## Searching crystals that contain bromine for a target electronic permittivity

Among 10 crystals that contain bromine, which reaches an electronic permittivity of 3.219 to within 0.300? Calculations with VASP at the PBE+D3(BJ) level, one crystal at a time, decide it. Below are the minimum direct gaps of the candidates, as found in earlier calculations.

| candidate | structure | minimum direct gap (eV) |
|---|---|---|
| Sb2S2IBr | Pmn2_1 | 1.7 |
| TiPbBr6 | R3 | 1.4 |
| LiInBr4 | Cmmm | 1.5 |
| ZrAsBr | P3m1 | 1.6 |
| RbBr | CsCl type | 4.3 |
| BiBr3 | P-31m | 2.6 |
| Au2IBr | I4_1md | 2.0 |
| Be4I5Br3 | P1 | 4.4 |
| BeBrF | Ima2 | 5.5 |
| Al2PBrCl2 | P2/m | 1.9 |

Earlier results show that, for crystals that contain bromine, the electronic permittivity is mostly lower when the minimum direct gap is larger. This guides which candidate comes next.

1. For TiPbBr6, the first candidate, the result is 5.837.
2. Above the target, hence BiBr3 next, whose minimum direct gap of 2.6 eV is larger. Result: 4.946.
3. Since the value is too high, we pick RbBr with its larger minimum direct gap (4.3 eV) and obtain 2.910.

After three runs, the search stops without a find. Going by the results and the search rule, the minimum direct gap should be between 2.6 eV and 4.3 eV, and none of the remaining candidates has a value in that range. The closest was RbBr, with 2.910.